At which strain along [100] under uniaxial stress does the density of KTlO (C2/m) come to 6.079 g/cm³, to within 0.006 g/cm³? We answer this question with r2SCAN calculations in VASP. Runs may be carried out at -0.8, 0, +0.8 and +1.6 %, and at no other settings.

Starting at -0.8 %, we obtain 6.147 g/cm³. We know from physics that stretching a crystal usually lowers its density. With the present value too high, the appropriate next setting is 0 %, and the calculation there gives 6.119 g/cm³.

From a linear estimate based on the last two runs, the target should be reached at about +1.14 %. The run at +0.8 %, the nearest possible setting, gives 6.090 g/cm³. We have moved the right way but have not yet gone far enough. A run at +1.6 % gives 6.061 g/cm³. Between the neighbouring settings +0.8 % and +1.6 % the result passes through the target value 6.079 g/cm³, but neither setting brings it within the tolerance. The best available choice is +0.8 %, which gives 6.090 g/cm³. A linear estimate between the two results places the target near +1.10 %.